We ask at which biaxial strain in the (0001) plane the band gap of MgZnO2 (P-6m2) reaches 3.229 eV, within 0.020 eV, and answer this with HSE06@PBE calculations in GPAW 26.7.0. Structural relaxation had been carried out beforehand with PBEsol, and these structures were used without change. No settings other than -3, -2, -1 and 0 % were considered in the runs.

At 0 %, the initial run returns 3.010 eV.

A value that is too low at the very end of the range leaves only one direction open. The search accordingly moves to -2 %, where the result is 3.222 eV.

That result is close enough to the target, so no further runs are needed. In total the search took two runs.